The task is to find, among 8 crystals of space group I4/m, a crystal with a net spin moment per atom of 0.197 μB, to within 0.006 μB. Each candidate is calculated separately with LAK in VASP. The geometries used here come from earlier relaxations with r2SCAN. The following table gives the density of states near the Fermi level of the candidates, taken from earlier calculations.

| candidate | DOS within 0.2 eV of the Fermi level (states/eV per atom) |
|---|---|
| Sr2HfRuO6 | 0.3 |
| V4CrN5 | 0.6 |
| Hf4CrN5 | 0.3 |
| Sr2MgReO6 | 0.3 |
| Sr2ZrRuO6 | 0.3 |
| Ti4CrN5 | 0.4 |
| Zr4CrN5 | 0.3 |
| Ag4Mo | 0.4 |

Within crystals of space group I4/m, earlier results show that the net spin moment per atom is mostly larger when the density of states near the Fermi level is higher. Candidates are chosen with this in mind.

Starting with V4CrN5, we get 0.359 μB. Since the value is above the target, the next choice is Ti4CrN5, whose density of states near the Fermi level is lower at 0.4 states/eV per atom. The result is 0.240 μB. This is too high, so the next candidate has a lower density of states near the Fermi level: Sr2HfRuO6, with 0.3 states/eV per atom. It gives 0.200 μB. This crystal is the one that was looked for, and the search ends.